Using the unnamed code with r2SCAN+SOC, we go through 10 crystals of three elements, one at a time, to find a density of 2.6 g/cm³ within 0.2 g/cm³. For every candidate, the mean atomic mass is already known and listed here.

<table>
<tr><th>candidate</th><th>mean atomic mass (u)</th></tr>
<tr><td>Cd4SeS3 (P3m1)</td><td>78.10</td></tr>
<tr><td>LaTaO4 (Pbca)</td><td>63.98</td></tr>
<tr><td>InCd2N (R-3m)</td><td>88.41</td></tr>
<tr><td>Tl2BC2 (I4/mmm)</td><td>88.72</td></tr>
<tr><td>TiAl2W5 (P-4m2)</td><td>127.63</td></tr>
<tr><td>HfInN2 (P4/mmm)</td><td>80.33</td></tr>
<tr><td>ZrTi3N4 (Cmmm)</td><td>36.36</td></tr>
<tr><td>Na3VO4 (I-42m)</td><td>22.99</td></tr>
<tr><td>TlAgS (Pnma)</td><td>114.77</td></tr>
<tr><td>SrHfO3 (cubic perovskite)</td><td>62.82</td></tr>
</table>

Among crystals of three elements, a higher mean atomic mass has mostly gone with a higher density in earlier results, which helps us decide what to try. We start with LaTaO4, whose density comes out as 7.7 g/cm³. That is too high, so the next candidate should have a lower mean atomic mass: Na3VO4, with 22.99 u. It gives 2.6 g/cm³. That matches the target of 2.6 g/cm³, so this is the crystal we were looking for, found after two runs.